### A crystal with the wanted ionisation energy among films with (10-10) faces

Among 8 films with (10-10) faces, I looked for one with an ionisation energy of 5.0 eV, within 0.1 eV, calculating one at a time with PBEsol in VASP 6.6.1. I have listed the band gap for every candidate below, as known from earlier calculations.

```json
[
  {"candidate": "CsMgCl3(10-10)", "crystal structure": "P6_3/mmc", "film": "12.5 Å", "band gap (eV)": 5.149},
  {"candidate": "Li2ZrF6(10-10)", "crystal structure": "P-31m", "film": "17.2 Å", "band gap (eV)": 6.774},
  {"candidate": "SiC(10-10)", "crystal structure": "wurtzite", "film": "5.3 Å, H-capped", "band gap (eV)": 3.264},
  {"candidate": "GaInCu2O4(10-10)", "crystal structure": "P-3m1", "film": "13.6 Å", "band gap (eV)": 0.390},
  {"candidate": "In6SbAs2P3(10-10)", "crystal structure": "P31m", "film": "19.2 Å", "band gap (eV)": 0.511},
  {"candidate": "Sr2MgH5Cl(10-10)", "crystal structure": "–", "film": "9 Å, Cl at the surface", "band gap (eV)": 2.104},
  {"candidate": "Ga3Sb2As(10-10)", "crystal structure": "–", "film": "11 Å, As at the surface", "band gap (eV)": 0.546},
  {"candidate": "ScAl2GaO6(10-10)", "crystal structure": "P-3m1", "film": "10.9 Å", "band gap (eV)": 2.399}
]
```

The guide here was a trend from earlier results for films with (10-10) faces, in which a larger band gap mostly comes with a higher ionisation energy.

The first candidate was Ga3Sb2As(10-10), and its ionisation energy came out as 4.8 eV.

That is too low, so the next candidate needed a larger band gap: Sr2MgH5Cl(10-10), with 2.104 eV. It gave 4.0 eV.

With Sr2MgH5Cl(10-10), the value went the wrong way despite the rule of thumb. The band gap evidently isn't the whole story. With the result too low, SiC(10-10) came next because of its larger band gap (3.264 eV). It gave 5.0 eV.

That matches the target of 5.0 eV, so the search among the crystals ended here after three runs.